**Ga3AlAs4 (Amm2): pressure required for a given mean nearest-neighbour distance**

Task: find the pressure that brings the mean nearest-neighbour distance of Ga3AlAs4 (Amm2) to 2.4190 Å (tolerance 0.0030 Å). Method: PBE, program: GPAW. The set of settings for which results can be obtained is limited to 0, 2, 4, 6 and 8 GPa.

The first run, at 0 GPa, gives 2.4900 Å. The current result is too high. It is known that pressure usually brings the atoms closer together. The search therefore moves to 4 GPa, which yields 2.4448 Å. Fitting a straight line to the last two runs gives roughly 6.3 GPa. The closest setting is 6 GPa, where the value is 2.4260 Å. The last step went the right way but not far enough, so the next run is at 8 GPa, further on. It gives 2.4089 Å. The search ends without a match. The neighbouring settings 6 GPa and 8 GPa give results on either side of 2.4190 Å, and both lie outside the tolerance. The nearer of the two is 6 GPa (2.4260 Å). Linear interpolation places the target at about 6.8 GPa.